This page records a search for the share of Al replaced by Cd at which the maximum gap near the Fermi level of Al4GaAs5 (Cm) comes to 1.359 eV, with a tolerance of 0.020 eV. All runs use PBEsol in CP2K. The crystal structures were relaxed beforehand with r2SCAN. The runs are restricted to 0, 8.33, 12.5 and 25 %. No other settings can be used.

The first run, at 8.33 %, gives 1.308 eV. That is too low, and a single run does not show which way to go, so a second run is made at 12.5 %. It gives 1.165 eV. The direction was wrong. A run on the other side, at 0 %, gives 1.364 eV. That is close enough to the target of 1.359 eV, and the search stops after three runs. Interpolated between the runs, the setting for exactly 1.359 eV is about 0.74 %.